We search 11 crystals that contain germanium for a static permittivity of 11.7, within 0.4, running LDA in VASP on a single candidate at each step.

The following table lists the minimum direct gap for each candidate, taken from earlier calculations.

```
candidate              minimum direct gap (eV)
Si3GeO8 (Immm)                             3.9
HfPtGe (half-Heusler)                      1.4
SiGeSe2S2 (C2)                             1.6
Si2GeN4 (R3m)                              2.6
Mg2SiGeO6 (R3)                             5.1
SiGeO4 (I4_1md)                            3.3
Sc2TiGeO6 (R3)                             1.7
GeS2 (I-42d)                               2.5
HfGeO4 (I-4m2)                             3.6
HfGeO4 (Cmmm)                              1.6
Mg2TiGeO6 (R3)                             3.3
```

The search draws on earlier results for crystals that contain germanium, which show that a larger minimum direct gap mostly comes with a lower static permittivity. The first candidate is Sc2TiGeO6, with a static permittivity of 38.3. Too high, so we turn to Mg2SiGeO6, whose minimum direct gap of 5.1 eV is larger. It gives 9.6. Since the value is too low, the next choice is Si3GeO8, with a smaller minimum direct gap of 3.9 eV. The calculation returns 11.0. The result lies below the target. We move to a smaller minimum direct gap and take HfGeO4 (I-4m2) (3.6 eV), which yields 11.4. This crystal is the one the search looks for, so the search ends here.